Search over biaxial strain in the (0001) plane for a target phonon-limited hole mobility at 300 K of GaBPN (P3m1)

The aim is to find the biaxial strain in the (0001) plane at which GaBPN (P3m1) has a phonon-limited hole mobility at 300 K of 155.77 cm²/(V s) to within 3.00 cm²/(V s). Each run is a PBEsol calculation in Quantum ESPRESSO. The mobility also draws on other calculations: HSE06 bands from VASP, and GGA electron–phonon couplings from Quantum ESPRESSO. The accessible settings are limited to 0, +1.2, +2.4 and +3.6 %.

At 0 %, the first calculation yields 205.68 cm²/(V s). Since the first run, at the extreme setting, came out too high, the search can only move in one direction. +2.4 % comes next and gives 173.69 cm²/(V s). A linear estimate from the last two points gives about +3.7 %. The closest setting available, +3.6 %, gives 155.31 cm²/(V s). The tolerance is met, and the search concludes.

Table of all runs in chronological order:

```
strain (%)  hole mobility at 300 K (cm²/(V s))
0                                       205.68
2.4                                     173.69
3.6                                     155.31
```